The target is a volume per atom of 7.70 Å³ ± 0.02 Å³ for Li4Fe3NiO8 (R-3m). The required biaxial strain in the (0001) plane is found from PBEsol runs in VASP. Calculations are available only at -3.6, -2.4, -1.2 and 0 %.

At 0 %, the result is 8.07 Å³. The value is too high. Since stretching a crystal usually gives it more volume, the next setting is -2.4 %, which gives 7.82 Å³. A straight line through the last two runs reaches the target at about -3.6 %. The nearest available setting, -3.6 %, gives 7.70 Å³. This is within tolerance, and the search ends.